### Crystals that contain calcium with a prescribed band gap

Among 12 crystals that contain calcium, we look for one with a band gap of 3.199 eV, to within 0.100 eV. Candidates are calculated one after another with PBEsol in Quantum ESPRESSO 7.5. For each candidate, the formation energy is already available from previous calculations:

```
candidate    structure  formation energy (eV/atom)
Na3CaYSe4        P-43m                     −1.2304
CaAg3Pt2        P6/mmm                     −0.2497
Ca2Mg2OF6         Pmmn                     −3.5203
SrCa3S4          Pm-3m                     −2.1985
Sr2Ca2Sb2O        Imm2                     −1.6364
CaZnAsF         P4/nmm                     −1.8656
Ca4PtO6           R-3c                     −2.4511
SrCa2N2          P-3m1                     −0.7790
Ca6As2I3Br3      P-4m2                     −1.7394
CaZn3O4          P-43m                     −1.7876
SrCaO2          P4/mmm                     −2.8981
BaCaZr2O6         Imm2                     −3.3624
```

The choice is guided by earlier results for crystals that contain calcium: in these, a higher formation energy mostly comes with a smaller band gap.

Ca4PtO6 is calculated first and gives 2.425 eV.

Since the value is below the target, we move to a lower formation energy and take SrCaO2, whose formation energy is −2.8981 eV/atom. The result is 3.240 eV.

This crystal meets the target 3.199 eV within the tolerance, so it is the one sought. The search ends after two runs.